Using PBE+D3(BJ) in VASP, the strain along [1-100] under uniaxial stress is varied until the volume per atom of CdSnS2 (R3m) lies within 0.01 Å³ of 26.87 Å³. Only the settings -1.5, -0.75, 0, +0.75 and +1.5 % were available for the runs.

A first run is made at +1.5 % and gives 26.97 Å³. The value so far is too high. Since stretching a crystal usually gives it more volume, the next setting is +0.75 %, which gives 26.92 Å³.

A straight line through the last two runs reaches the target at about 0.00 %. The nearest available setting is 0 %, which gives 26.87 Å³. That result lies close enough to 26.87 Å³, so no further run is needed.

The complete set of runs, in the order in which they were made, is given in the table below.

```
strain (%),volume per atom (Å³)
1.5,26.97
0.75,26.92
0,26.87
```